At which biaxial strain in the (001) plane does the volume per atom of SrCaAl4Si4 (P2/m) come to 21.4 Å³, to within 0.1 Å³? We answer this question with PBE calculations in Quantum ESPRESSO 7.5. The search is restricted to the settings at which runs can be performed, namely -3, -2, -1 and 0 %.

At 0 %, the initial run gives 22.0 Å³. As the value found so far is too high and stretching a crystal usually gives it more volume, the search continues with -1 %. The result at this setting is 21.7 Å³. Drawing a straight line through the two most recent points, we expect the target at roughly -2.0 %. The closest setting we can use is -2 %. It gives 21.4 Å³. The result therefore meets the target within the tolerance. In total, three runs were needed.